Picking a crystal by volume per atom among crystals of space group R-3m

Task: among 15 crystals of space group R-3m, find one with a volume per atom of 36.2 Å³, within 0.7 Å³. Each candidate is calculated separately with PBE in VASP 6.6.1. Known in advance is the mean atomic mass of each candidate, as listed here:

```
candidate  mean atomic mass (u)
CdH                       56.71
CuSbSe4                   83.53
Pd2Bi2Te                 151.68
Nb                        92.91
Ta2GeO                   112.63
NaTi                      35.43
InSb2                    119.45
AlTlS3                    65.51
SiC                       20.05
SnC2                      47.58
Bi4Te3                   174.10
GaMo                      82.84
Zn4O                      55.50
Ge2Sn                     87.99
NaOs                     106.61
```

The choice is guided by earlier results for crystals of space group R-3m, where a larger volume per atom is mostly found together with a higher mean atomic mass.

We start with GaMo. Its volume per atom comes out as 15.7 Å³. With the value below the target, Bi4Te3 is chosen for its higher mean atomic mass of 174.10 u. It yields 36.0 Å³. Here the search ends, since this is the crystal we wanted.